So here's the problem: for AlGa2SbAs2 (Imm2), what strain along [100] under uniaxial stress gives a minimum direct gap of 1.01 eV, to within 0.01 eV? We'll work it out with HSE06@PBE calculations in GPAW. We took the structures as relaxed with r2SCAN and then ran the calculations on them. We can only run the calculation at a fixed set of settings, namely -2.25, -1.5, -0.75 and 0 %.

At -1.5 %, the first calculation comes out at 1.05 eV. We're above the target, and from one run we can't see which way to go. The next run, at -0.75 %, gives 1.09 eV. Using a straight line through the two latest runs, we'd expect the target at about -2.25 %. We run the nearest setting, -2.25 %, and get 1.01 eV. Since this is within the tolerance of the target value, there is no need for another run.